Determination of the biaxial strain in the (001) plane at which GeSnO2 (P4/nmm) attains a specified in-plane stress

For GeSnO2 (P4/nmm), the biaxial strain in the (001) plane is to be found at which the in-plane stress equals -1.23 GPa within 0.30 GPa. Runs are made with rVV10 in the unnamed code. Runs are limited to the following settings: -1.5, -0.75, +0.75 and +1.5 %.

A first calculation is made at +0.75 %, with the result 1.24 GPa.
A value that is too high has been obtained up to this point. Given that more stretching needs more tensile stress, the next run is made at -0.75 %. The result is -1.43 GPa.
With this result inside the tolerance, the search is complete after two runs.